This search covers 14 crystals that contain silicon and looks for a longitudinal speed of sound of 6.759 km/s within 0.200 km/s, using SevenNet-0 as implemented in SevenNet 0.13.0 for one candidate after another. The table below lists the volume per atom of each candidate, taken from earlier calculations.

```
candidate,structure,volume per atom (Å³)
Hf3Co4Ni2Si6,F222,13.5
HfSiGe2O8,Pmmm,10.1
SiGe2SnO8,P1,18.0
SrZnSi2O6,C2/c,12.1
SiGeO4,Cmmm,8.9
ZnAg2SiS4,I-42m,21.3
HfZn4SiO8,I-4,13.0
Ni6Si2Ge,P-62m,11.5
Mg2SiSnN4,Pc,12.6
HfTiSiGeO8,Imm2,10.3
Cu4SiGeTe6,Cm,27.1
CoNiRuSi6,I4mm,13.8
Al2In2SiO8,C2/m,11.3
TaSiC2,P-4m2,12.3
```

To pick candidates we lean on earlier results for crystals that contain silicon: those with a larger volume per atom mostly have a lower longitudinal speed of sound. We begin with SrZnSi2O6 and obtain 6.285 km/s. To bring the value up we choose a smaller volume per atom: HfTiSiGeO8 has 10.3 Å³ and gives 7.787 km/s. A linear estimate from the last two results points to a volume per atom of about 11.5 Å³. The closest remaining candidate is Ni6Si2Ge, at 11.5 Å³. It gives 5.584 km/s. The linear estimate says a volume per atom of about 10.9 Å³. We pick Al2In2SiO8, whose volume per atom of 11.3 Å³ is the closest available, and obtain 6.778 km/s. That is close enough to 6.759 km/s, and this crystal is the one we were after.